Finding the biaxial strain in the (001) plane that gives Cd6TeSe2S3 (Cm) a wanted mean nearest-neighbour distance

For Cd6TeSe2S3 (Cm), the mean nearest-neighbour distance is to be brought to 2.577 Å, within 0.001 Å, by choosing the biaxial strain in the (001) plane. Calculations with Stillinger-Weber in LAMMPS at different settings settle the question. Here the available settings are -1, -0.5, 0, +0.5 and +1 %, and results exist for no others.

We begin at 0 % and obtain 2.573 Å. The result up to now is too low. It is known that stretching a crystal usually moves its atoms apart, so the setting should be changed in that sense, and we therefore try +1 %, obtaining 2.582 Å. The linear estimate from the last two runs is about +0.44 %, so the next run is at the nearest available setting, +0.5 %. It gives 2.577 Å. Since this lies within the tolerance of the target value, we stop here, having made three runs in total.